The question addressed was at what biaxial strain in the (100) plane the volume per atom of Ca4SnPbO8 (P2/m) would be 13.48 Å³, with a tolerance of 0.03 Å³. It was answered by a series of PBE calculations in VASP. Only the settings -3, -2, -1 and 0 % were accessible to the calculations.

The initial setting was -3 %, for which 13.31 Å³ was obtained.

The current value was too low, and because stretching a crystal usually gives it more volume, the search turned to the side this implied. At -2 % the result was 13.50 Å³. The value was within the tolerance, so the search concluded after two runs.